Searching crystals that contain silicon for a target volume per atom

Using the unnamed code with r2SCAN+rVV10, we calculate the volume per atom of 11 crystals that contain silicon, one at a time, looking for a value of 11.88 Å³ within 0.60 Å³.

The following table gives the known mean atomic mass for each candidate.

```
candidate   structure  mean atomic mass (u)
CoNiPdWSi8        R3m                 52.71
Ti3SiC2      P6_3/mmc                 32.62
CoSi            P2_13                 43.51
BaSi2          P4_332                 64.50
TiNi6Si4        P-6m2                 46.58
TaPdSi          P-62m                105.15
Co2PtRuSi8       Pmmm                 53.22
Si2GeO6          C222                 24.98
NiSi             Pmmn                 43.39
Si3Sn          I4/mmm                 50.74
ZnSiSb2           R3m                 84.25
```

In earlier results for crystals that contain silicon, crystals with a higher mean atomic mass have usually had a larger volume per atom. The search makes use of this trend.

1. First, CoNiPdWSi8 is calculated, giving a volume per atom of 14.12 Å³.
2. To bring the value down, we pick a crystal with a lower mean atomic mass: NiSi, at 43.39 u. This gives 11.25 Å³.
3. The last two results, joined by a straight line, point to a mean atomic mass near 45.44 u. We therefore try TiNi6Si4 (46.58 u), the nearest remaining candidate, and obtain 11.65 Å³.

That matches the target of 11.88 Å³ within the tolerance, and the search is complete after three runs.